# A search among crystals that contain osmium for a given transverse speed of sound

Which of 13 crystals that contain osmium has a transverse speed of sound of 2.736 km/s, within 0.070 km/s? The transverse speed of sound is calculated for one candidate at a time with PET-OMAD-S in UPET 0.3.1. The candidates and their mean nearest-neighbour distances from earlier calculations are listed in the table.

| candidate | structure | mean nearest-neighbour distance (Å) |
|---|---|---|
| Al2RuOs | P4/mmm | 2.58 |
| YOs4Sb12 | Im-3 | 2.67 |
| ZrTi2Os3 | P-3m1 | 2.66 |
| OsO3 | ReO3 type | 1.86 |
| RuOs3Si4 | Im-3m | 2.54 |
| Nb3Os | Pm-3n | 2.63 |
| Al2Os | I4/mmm | 2.60 |
| Al4RuOs3 | Im-3m | 2.59 |
| Al4Co3Os | Im-3m | 2.49 |
| ZrOs | CsCl type | 2.81 |
| ScOs2 | P6_3/mmc | 2.68 |
| OsAsS | P2_1/c | 2.34 |
| Zr2TiOs3 | P-3m1 | 2.73 |

For crystals that contain osmium, earlier results link mean nearest-neighbour distance and transverse speed of sound. A larger mean nearest-neighbour distance usually comes with a lower transverse speed of sound. The next candidate is chosen on this basis.

The search starts with Al4RuOs3. The result is 2.989 km/s.

This is above the target. A candidate with a larger mean nearest-neighbour distance is needed, and ScOs2 (2.68 Å) is chosen. It gives 2.146 km/s.

A linear estimate from the last two results gives a mean nearest-neighbour distance of about 2.62 Å. The nearest remaining candidate is Nb3Os, with 2.63 Å. Its result is 2.814 km/s.

Since this exceeds the target, the search moves to a larger mean nearest-neighbour distance. ZrTi2Os3 has 2.66 Å and gives 2.753 km/s.

Its value meets the target of 2.736 km/s. This is the crystal that was looked for.